### Worked example: choosing among crystals that contain oxygen by band gap

We want to find, among 12 crystals that contain oxygen, a crystal with a band gap of 4.02 eV, allowing 0.20 eV either way. The band gap is calculated one candidate after another with r2SCAN+rVV10 in VASP. The table below gives the mean atomic mass of each candidate, which is known in advance.

\begin{tabular}{lrr}
\hline
candidate & structure & mean atomic mass (u) \\
\hline
Mg3PbO4 & Pm & 43.01 \\
HfIn4SiO6 & C2 & 63.49 \\
TiO2 & I4\_1/amd & 26.62 \\
SiO2 & rutile & 20.03 \\
SrO & rock salt & 51.81 \\
Ge2SnO3 & Cmmm & 51.99 \\
SnO & NiAs type & 67.35 \\
TlSbO2 & R-3m & 89.53 \\
SiO2 & R32 & 20.03 \\
Al2O3 & Pnnm & 20.39 \\
Zr3O & P6\_322 & 72.42 \\
SnO2 & rutile & 50.24 \\
\hline
\end{tabular}

For crystals that contain oxygen, earlier results indicate that mean atomic mass and band gap mostly run against each other. A higher mean atomic mass tends to mean a smaller value of band gap, and we let this steer the search. For Ge2SnO3, our first candidate, the result is 0.00 eV. Since the result is too low, we choose SiO2 (rutile), whose mean atomic mass of 20.03 u is lower. The calculation gives 6.56 eV. A straight line through the last two results puts the target at a mean atomic mass of about 32.40 u. Of the candidates left, TiO2 comes nearest with 26.62 u, and it gives 2.53 eV. The straight line through the two latest results meets the target at a mean atomic mass of about 24.18 u. Among the remaining crystals Al2O3, with 20.39 u, is closest, and its result is 4.08 eV. With this result the search ends, since the crystal matches the target of 4.02 eV.